The biaxial strain in the (001) plane is sought at which SnCO4 (Cc) has a band gap of 4.07 eV, with a tolerance of 0.01 eV. Calculations with HSE06@PBE in GPAW decide the question. Before the calculations reported here, each structure was relaxed using PBEsol. Calculations are available only at the following settings: -2, -1, 0, +1 and +2 %.

The first run, at 0 %, gives 4.12 eV. The value is above the target. To find which way the setting must move, a second run is made at -1 %, which gives 4.14 eV.

A straight line through the last two runs reaches the target at about +2.5 %. The nearest available setting is +2 %, which gives 4.07 eV. With this result the target of 4.07 eV is reached within the tolerance, and the search stops.